Among 15 crystals that contain sulfur, one with an effective hole mass within 0.03 mₑ of 0.65 mₑ is sought. Calculations are performed with PBE in VASP 6.6.1 for a single candidate at a time. For each candidate, the band gap is available from earlier calculations. The values are as follows.

```
candidate,band gap (eV)
Zn4Cd4Te7S (Cm),0.469
Mg3SnPb2Se3S3 (Cm),0.686
Na2Li2Se3S (P3m1),0.481
Mg2Zn4SeS5 (P3m1),1.775
HfSeS (R3m),0.341
BaZn4Pb7S12 (Pm),1.388
Y3BePS4 (P-43m),1.730
Zn2SeS (P-4m2),1.476
Na2CdAu4S4 (Ibam),1.494
Sc4S3O3 (R32),1.382
GaCuSeS (Cc),0.353
CaZn2HgS4 (P3m1),0.982
LiInS2 (I-42d),2.167
Zn5HgSe3S3 (P3m1),0.737
BaTiSO2 (Pm),1.730
```

Among crystals that contain sulfur, a larger band gap has in earlier results mostly gone with a larger effective hole mass, and the selection is guided accordingly.

Mg3SnPb2Se3S3 is calculated first. Its effective hole mass is 0.29 mₑ.

This is too low, so a crystal with a larger band gap is taken next. The choice is BaZn4Pb7S12, with a band gap of 1.388 eV, and it gives 0.37 mₑ.

Since the result is too low, the search moves to a larger band gap. The candidate Mg2Zn4SeS5, whose band gap is 1.775 eV, gives 0.65 mₑ.

This crystal therefore meets the target of 0.65 mₑ, and the search concludes after three runs.